## Minimum direct gap across crystals of space group P3_121 and choice of a crystal with the wanted value

The aim is to identify, among 9 crystals of space group P3_121, one with a minimum direct gap of 7.769 eV (within 0.200 eV), calculating candidates one after another with GLLB-SC in GPAW 26.7.0. Structural relaxation had been carried out separately with PBE, prior to the calculations reported here. Below, the candidates are listed together with their mean atomic mass, which is known beforehand.

| candidate | mean atomic mass (u) |
|---|---|
| SnO2 | 50.24 |
| Te | 127.60 |
| SiO2 | 20.03 |
| GaPO4 | 27.45 |
| BaZnO2 | 58.68 |
| TiO2 | 26.62 |
| GeO2 | 34.88 |
| Se | 78.97 |
| S | 32.06 |

Among crystals of space group P3_121, a higher mean atomic mass has mostly gone with a smaller minimum direct gap in earlier results, and the choice of candidates follows this trend.

The search opens with GeO2, whose minimum direct gap comes out at 6.052 eV.

Since the value is below the target, the next choice is SiO2, whose mean atomic mass is lower at 20.03 u. The result is 9.919 eV.

The linear estimate based on the last two results is a mean atomic mass of about 28.29 u. Of the candidates not yet calculated, GaPO4 (27.45 u) lies nearest and yields 7.753 eV.

This matches 7.769 eV within the tolerance, and the search ends with this crystal.